The lattice parameter a of FeNiSn2 (P6/mmm) should come to 5.1464 Å, within 0.0070 Å. Runs with PBEsol in VASP search for the pressure that gives it. Settings are limited to 0, 3, 6 and 12 GPa.

The first run, at 0 GPa, gives 5.2204 Å.

The current result is too high. This points to 3 GPa, because pressure usually shortens the lattice parameters, and the run at 3 GPa gives 5.1820 Å.

A straight line through the two latest runs hits the target at about 5.8 GPa. At 6 GPa, the nearest available setting, the result is 5.1473 Å.

That meets the target: at 6 GPa, the result is 5.1473 Å, after three runs.

The runs described above are listed below in the order they were made.

| pressure (GPa) | a (Å) |
|---|---|
| 0 | 5.2204 |
| 3 | 5.1820 |
| 6 | 5.1473 |